The target was a density of 2.3 g/cm³, within 0.3 g/cm³, among 11 crystals of three elements. Each candidate was calculated separately with PBEsol in the unnamed code. For all candidates, the mean atomic mass had been known in advance:

```
candidate,structure,mean atomic mass (u)
Na2PS3,C2/m,28.9
LaNbO4,P2_1,49.3
GaAg2Au,P-6m2,120.6
HfTi3Ge2,I4mm,77.9
TaAgS3,Cmcm,77.0
LaAlGe,P-6m2,79.5
GdPtSb,half-Heusler,158.0
TaNb3N4,P-6m2,64.5
Pb3Te2S,Cmcm,151.5
CaZrC4,P-1,29.9
Ta6RhIr,Pm-3,172.6
```

The choice of candidates followed earlier results for crystals of three elements, in which a higher mean atomic mass mostly came with a higher density.

1. The first candidate was LaNbO4, with a density of 6.3 g/cm³.
2. A result that high called for a lower mean atomic mass. The next candidate, Na2PS3, with a mean atomic mass of 28.9 u, gave 2.1 g/cm³.

This crystal was the one sought, and no further candidates were examined.